Search for the biaxial strain in the (0001) plane at which MnGa3Co3Pb (R3) reaches a target maximum atomic spin moment

The target is a maximum atomic spin moment of 3.081 μB for MnGa3Co3Pb (R3), with an accepted deviation of 0.004 μB. The required biaxial strain in the (0001) plane is found from a series of PBEsol calculations in VASP. Only the settings -2, -1, 0, +1 and +2 % are available for runs.

The initial setting is 0 %, for which the calculation gives 3.121 μB.

The result is too high, and one run does not show which way the setting should be changed. A second run is therefore made at -2 %, giving 3.083 μB.

This result is accepted as within the tolerance, and the search is concluded.